The aim was a band gap of 3.10 eV for SiGe3Sn2N8 (Pm), to within 0.01 eV, by adjusting the biaxial strain in the (001) plane. The calculations used PBE0@PBE in GPAW 26.7.0. Before these calculations, the structures were relaxed with a different method, PBE. Please keep in mind that only -1, 0, +1 and +2 % can be computed. Intermediate settings are not accessible.

At -1 %, the calculation gives 3.18 eV. An extreme setting was used first, and the value it produced is too high. The remaining options are all on one side, so the next run is at 0 %, with the result 3.15 eV. A straight line through the last two runs reaches the target at about +1.7 %. The nearest available setting is +2 %, which gave 3.03 eV. Drawing a straight line through the two most recent points puts the target near +0.8 %, so the next run is at +1 %, the closest setting available, and it yields 3.10 eV. This meets the target within the tolerance. The search is complete after four runs.

For reference, the table below lists all runs described above, in the order in which they were made.

| strain (%) | band gap (eV) |
|---|---|
| -1 | 3.18 |
| 0 | 3.15 |
| 2 | 3.03 |
| 1 | 3.10 |